We want to find the biaxial strain in the (110) plane at which the volume per atom of ZnSnP2 (I-42d) reaches 22.720 Å³, within 0.050 Å³. To answer this, we run calculations with PBEsol+D3 in SIESTA 5.4.2. For this question, the available settings are 0, +1, +2 and +3 %, and we cannot compute any values in between.

The search starts at 0 %, where the result is 22.094 Å³. So far the result is too low. We know that stretching a crystal usually gives it more volume. This points to +2 %, which yields 22.712 Å³. The search stops here, with two runs in total, because this value matches 22.720 Å³ closely enough.